Question for this entry: at which share of Pt replaced by Pd does the bulk modulus of PtSi (Pnma) come to 152.56 GPa (within 2.00 GPa)? I answer it with MACE-MPA-0 runs in MACE. Runs are possible at 0, 25, 50, 75 and 100 % and at no other setting.

I started at 100 % and got 144.76 GPa. My starting point was already at the end of the range, and the result there was too low. That leaves only one direction to go, so the next run was 50 %, which gave 165.46 GPa. The linear estimate from the last two runs is about 81 %. I used 75 %, the closest setting, and got 153.83 GPa. This is within tolerance, so the search ends after three runs.